This search targets an in-plane stress of −1.78 GPa (within 0.20 GPa) for Zn2CdHg2S5 (Imm2) by varying the biaxial strain in the (010) plane. All runs use Stillinger-Weber in LAMMPS 22 Jul 2025. Only the settings -1.5, -0.75, +0.75 and +1.5 % could be computed, so the answer has to be chosen from among them.

I start at −0.75 % and obtain −0.90 GPa.

At this point my result was too high. It is known that more stretching needs more tensile stress, so the next setting I chose was −1.5 %, and it yielded −1.79 GPa.

I reach the target at −1.5 % with −1.79 GPa, after two runs in total.